**Searching crystals that contain nitrogen for a target shear modulus**

Target: a shear modulus of 69 GPa, within 2 GPa. Candidates: 9 crystals that contain nitrogen. I calculate them one by one with PBE, in the unnamed plane-wave code.

Known formation energies of the candidates, from earlier calculations:

```
candidate,structure,formation energy (eV/atom)
Sc3Ga2N5,Immm,-1.1019
In3BN4,Cmc2_1,0.1266
TaNb3N4,C2,-1.1073
YAlIn2N4,Cmmm,-0.4362
In4P3N,R3m,-0.0312
AlIn2N3,Cmc2_1,-0.3261
InBPN,P3m1,-0.1105
Y2AlGaN4,P3m1,-0.9888
YIn2N3,P-3m1,-0.3473
```

Previous results for crystals that contain nitrogen link formation energy and shear modulus. Those with a higher formation energy mostly have a lower shear modulus, and I choose on that basis.

In4P3N comes first. It gives 28 GPa. That is below the target. Next is YIn2N3, with a lower formation energy of -0.3473 eV/atom. Result: 84 GPa. A linear estimate gives a formation energy of about -0.2626 eV/atom. Among the remaining candidates, AlIn2N3 is closest with -0.3261 eV/atom. It gives 68 GPa. This crystal meets the target. Done after three runs.